Using the unnamed code at the PBEsol level, we searched for the strain along [11-20] under uniaxial stress giving Ta2Al3Co (R-3m) a volume per atom of 14.355 Å³, within 0.006 Å³. We can carry out calculations at -0.5, 0, +0.5 and +1 %, and at no other settings.

The first run, at 0 %, gives 14.395 Å³.

At this stage the value is too high. Given that stretching a crystal usually gives it more volume, the next setting is -0.5 %, at 14.356 Å³. This is close enough to 14.355 Å³, and the search ends after two runs.